### Locating a target mean nearest-neighbour distance within a set of crystals of space group P2/m

Among 9 crystals of space group P2/m, we searched for one with a mean nearest-neighbour distance of 2.7141 Å, within 0.0300 Å, calculating one candidate at a time with UPET 0.3.1 at the PET-MAD-S 1.6 level. The previously known mean atomic masses of the candidates are collected in the following table.

```
candidate	mean atomic mass (u)
Co2PdPbO4	61.9
W3Mo	161.9
Sn4Te2SeS	105.1
Hf4Si3Ge	108.9
Si3GeO8	23.7
Al3SbAs2	58.8
Co2PtPbO4	73.0
Co2NiPbO4	56.0
Y2ScBN4	36.2
```

Since earlier results for crystals of space group P2/m show that a higher mean atomic mass mostly goes with a larger mean nearest-neighbour distance, the candidates are chosen with this in mind.

The first candidate is Co2NiPbO4, with a calculated mean nearest-neighbour distance of 1.9355 Å. The value lies below the target, and the next candidate, Hf4Si3Ge, has a higher mean atomic mass of 108.9 u. It yields 2.7019 Å. With this result, the search has found the crystal it was looking for, after two runs.